Finding the pressure that gives ZnInCuSb2 (Pmmm) a target lattice parameter a

This page tracks a search for the pressure that brings the lattice parameter a of ZnInCuSb2 (Pmmm) to 3.1092 Å within 0.0050 Å, with each run done in the unnamed code at the PBE level. The settings open to us are 0, 1.5, 3 and 6 GPa, and no runs are possible in between.

At 6 GPa, the first calculation yields 3.0451 Å. Our current value is too low. Physics points the way here: pressure usually shortens the lattice parameters. Following that, we moved to 1.5 GPa and obtained 3.1097 Å. That is close enough to the target of 3.1092 Å, and no further runs are needed. Interpolated between the runs, the setting for exactly 3.1092 Å comes out at about 1.53 GPa.